**Si2N2O (Cmc2_1): pressure required for a given lattice parameter a**

Question: at which pressure does the lattice parameter a of Si2N2O (Cmc2_1) reach 8.90 Å, within 0.01 Å? Answered by calculations with PBEsol in Quantum ESPRESSO 7.5. Only the settings 0, 1.5, 3 and 6 GPa are available for calculation.

Run 1 (0 GPa): 8.93 Å. The value is too high. Given that pressure usually shortens the lattice parameters, the appropriate next setting is 3 GPa. The run with 3 GPa gives 8.86 Å. Estimate (straight line, last two runs): 1.3 GPa. Available setting closest to it: 1.5 GPa, with 8.90 Å. This is close enough to the target, and the search ends here after three runs.